At which biaxial strain in the (100) plane does the density of SiGe2Sn (P-4m2) come to 4.84 g/cm³, within 0.01 g/cm³? This is answered with GFN1-xTB in tblite 0.8.0. The calculations cover only the settings -0.75, 0, +0.75 and +1.5 %.

The first run, at 0 %, gives 4.80 g/cm³.

So far the value is too low. It is known that stretching a crystal usually lowers its density. The search therefore moves to -0.75 %, which gives 4.84 g/cm³.

That is within the tolerance, so no further run is needed.